Finding the share of Lu replaced by In that gives LuAlO3 (R3c) the wanted volume per atom

The question here is what share of Lu replaced by In brings the volume per atom of LuAlO3 (R3c) to 10.08 Å³, to within 0.01 Å³. Calculations with PBEsol in VASP answer it. The settings we could run are 25, 50, 75 and 100 %. Nothing in between was computed.

The first calculation, at 100 %, gives 10.21 Å³. The value from the first run is too high, and that run used the end setting of the range. So the only settings worth trying are on the opposite side. With 50 % the result is 10.17 Å³. Still short of the target in the right direction, so I continued to 25 % and got 10.08 Å³. Close enough to the target of 10.08 Å³. Done after three runs.

A summary of each run follows, listed in the order it was done.

\begin{tabular}{lr}
\hline
share replaced (\%) & volume per atom (Å³) \\
\hline
100 & 10.21 \\
50 & 10.17 \\
25 & 10.08 \\
\hline
\end{tabular}